We want the biaxial strain in the (001) plane at which LaTeO (Cmce) has a mean nearest-neighbour distance of 2.6044 Å, to within 0.0006 Å. The runs below use SevenNet-l3i5 in SevenNet. Keep in mind that the calculations are available at 0, +0.5, +1 and +1.5 % and at no other settings.

A first calculation at 0 % returns 2.5937 Å. At this point the result is too low. It is known that stretching a crystal usually moves its atoms apart. Following that, the next run uses +1 %, and the value there is 2.6011 Å. A straight line through the last two runs reaches the target at about +1.45 %. The nearest available setting is +1.5 %, which gives 2.6048 Å. That result is close enough to the target, and the search ends.